The aim is to find which of 14 crystals that contain chlorine has a maximum zone-centre phonon frequency without LO shift of 172.65 cm⁻¹, within 10.00 cm⁻¹. The maximum zone-centre phonon frequency without LO shift is calculated for one candidate at a time with SevenNet-0 in SevenNet 0.13.0. For each candidate, the volume per atom from earlier calculations is given below.

```
candidate    structure  volume per atom (Å³)
CsRb3Br2Cl2     I4/mmm                42.050
Fe4AsC2Cl        P-6m2                11.634
Cs2TiPCl         P-6m2                37.635
Cu2ICl            P3m1                23.708
Na2V3Cl8          R-3m                24.123
LuScPCl            R3m                19.766
Sr2SiN2Cl2        C2/m                23.058
LiCuCl2           R-3m                16.706
CuAgCl2           P3m1                23.018
Pb2ClF3            R3m                21.733
Na2Hf3Cl8         R-3m                23.211
AlAuAsCl           R3m                24.787
Cr2PCl           P-4m2                20.508
Na3I2Cl          P-3m1                30.533
```

The candidates are crystals that contain chlorine. For such crystals that contain chlorine, earlier results link a larger volume per atom with a lower maximum zone-centre phonon frequency without LO shift in most cases. The choice relies on this link. Cu2ICl is calculated first and gives 226.10 cm⁻¹. The result is too high, so the next candidate has a larger volume per atom: AlAuAsCl, at 24.787 Å³. It gives 370.21 cm⁻¹. Contrary to the expected trend, AlAuAsCl moved the value away from the target. The volume per atom is therefore not the only factor, and the search goes on. To bring the value down, Na3I2Cl is calculated next, with a larger volume per atom of 30.533 Å³. It yields 166.62 cm⁻¹. This is within the tolerance. The search ends after three runs with this crystal.